I search 11 films that contain sulfur for an ionisation energy of 5.5 eV, within 0.1 eV, calculating each candidate in turn with PW91 in PySCF. For the structures, I used the result of a relaxation with PBEsol done before these runs.

Earlier calculations provide the band gap for all candidates, as follows.

```
candidate       crystal structure                     film  band gap (eV)
Cd2SeS(110)                     –    9 Å, S at the surface           1.46
Ba3Pb2S5(110)                   –  11 Å, Pb at the surface           0.58
SnS(110)                rock salt                    8.1 Å           0.89
HgS(110)              zinc blende                    6.2 Å           0.98
BaS(110)                        –  11 Å, Ba at the surface           1.64
CdS(110)              zinc blende                    6.2 Å           1.85
Hg2SeS(11-20)                P3m1                    6.4 Å           1.34
AlAgS2(110)                 I-42d                    8.0 Å           2.10
CdHgTeS(11-20)                R3m                    8.7 Å           1.04
PbS(001)                rock salt                   17.7 Å           0.99
In2TeS(100)                Pmn2_1                    8.4 Å           0.77
```

I choose the next candidate using a trend seen earlier for films that contain sulfur: where the band gap is larger, the ionisation energy is mostly higher as well.

First I calculate In2TeS(100) and get 5.3 eV.

That is too low, so I take a crystal with a larger band gap next: SnS(110), whose band gap is 0.89 eV. It gives 4.6 eV.

The result for SnS(110) moved away from the target, against the rule of thumb, so the band gap is not all that counts. I continue the search. Because the value is too low, the search turns to Hg2SeS(11-20), which has a larger band gap (1.34 eV). The calculation gives 5.6 eV.

That matches the target of 5.5 eV within the tolerance, and I stop after three runs.